The search seeks, among 14 crystals that contain scandium, one with a minimum direct gap of 0.4 eV to within 0.1 eV, calculating each candidate in turn with LDA in CP2K 2026.2. The table lists the known mean atomic mass of every candidate.

```json
[
  {"candidate": "ScAl2InO6", "structure": "P-3m1", "mean atomic mass (u)": 31.0},
  {"candidate": "KScTe2", "structure": "R-3m", "mean atomic mass (u)": 84.8},
  {"candidate": "ScAlN2", "structure": "Pca2_1", "mean atomic mass (u)": 25.0},
  {"candidate": "CuScO2", "structure": "P6_3/mmc", "mean atomic mass (u)": 35.1},
  {"candidate": "Sc2Al2GaN5", "structure": "Imm2", "mean atomic mass (u)": 28.4},
  {"candidate": "ScIn2BN4", "structure": "Cm", "mean atomic mass (u)": 42.7},
  {"candidate": "ScSb3Te4Se2", "structure": "R3m", "mean atomic mass (u)": 107.9},
  {"candidate": "ScI3", "structure": "P-31m", "mean atomic mass (u)": 106.4},
  {"candidate": "ScSbSe3", "structure": "R3m", "mean atomic mass (u)": 80.7},
  {"candidate": "Y2Sc2InN5", "structure": "C2/m", "mean atomic mass (u)": 45.3},
  {"candidate": "ScAl2N3", "structure": "I-4m2", "mean atomic mass (u)": 23.5},
  {"candidate": "Sc2InN3", "structure": "Immm", "mean atomic mass (u)": 41.1},
  {"candidate": "ScInTe3", "structure": "P3m1", "mean atomic mass (u)": 108.5},
  {"candidate": "Sc3AlN4", "structure": "Imm2", "mean atomic mass (u)": 27.2}
]
```

Among crystals that contain scandium, a higher mean atomic mass has mostly gone with a smaller minimum direct gap in earlier results. The choice of candidates follows this rule.

ScI3 is taken first and gives 2.0 eV. The value is too high. ScInTe3 is calculated next, because its mean atomic mass of 108.5 u is higher. The result is 0.5 eV. This crystal is therefore the one sought, and the search ends.